The task is to find, among 14 crystals of three elements, one with an entropy at 298 K of 31.41 J/(K·mol of atoms) ± 0.90 J/(K·mol of atoms). Candidates are calculated one by one with PET-OMAD-S in UPET. The mean atomic mass of each candidate is already known:

\begin{tabular}{lrr}
\hline
candidate & structure & mean atomic mass (u) \\
\hline
LiInGe & half-Heusler & 64.8 \\
GaBP2 & P3m1 & 35.6 \\
CuBS2 & I-42d & 34.6 \\
ZrZnIr2 & Heusler & 135.3 \\
CsYS2 & R-3m & 71.5 \\
Na2BrCl & P4/mmm & 40.3 \\
Mg4Ag3Au & Im-3m & 77.2 \\
CsCdF3 & cubic perovskite & 60.5 \\
Sr2TeS & P4/mmm & 83.7 \\
Ca5Se4S & Immm & 54.8 \\
BPSe4 & I-4 & 59.6 \\
Na2AgSn & F-43m & 68.1 \\
CoNiSi4 & P4/mmm & 38.3 \\
MgGeN2 & R3m & 31.2 \\
\hline
\end{tabular}

For crystals of three elements, earlier results link mean atomic mass and entropy at 298 K. A higher mean atomic mass usually comes with a higher entropy at 298 K. The next candidate is chosen on this basis. The search starts with MgGeN2, whose entropy at 298 K is 15.23 J/(K·mol of atoms). Since this falls short of the target, the search moves to a higher mean atomic mass. Mg4Ag3Au has 77.2 u and gives 37.97 J/(K·mol of atoms). Joining the last two results with a straight line gives a target mean atomic mass of about 63.9 u. Next is LiInGe, the closest left at 64.8 u. It gives 33.86 J/(K·mol of atoms). A linear estimate from the last two results gives a mean atomic mass of about 57.4 u. The nearest remaining candidate is BPSe4, with 59.6 u. Its result is 30.80 J/(K·mol of atoms). Its value meets the target of 31.41 J/(K·mol of atoms). This is the crystal that was looked for.